Determination of the biaxial strain in its plane at which GaIn3S4 (single layer) attains a target mean nearest-neighbour distance

For GaIn3S4 (single layer), the biaxial strain in its plane giving a mean nearest-neighbour distance of 2.436 Å, with a tolerance of 0.001 Å, was searched for. The calculations were carried out at the PBEsol level using VASP. Only the settings -1, -0.5, 0, +0.5 and +1 % can be used for the runs.

At 0 %, a value of 2.441 Å was obtained in the first run.

A value that is too high has been obtained up to this point. Since stretching a crystal usually moves its atoms apart, the setting -0.5 % is selected next, and the result is 2.436 Å. This lies within the tolerance, and the search is ended.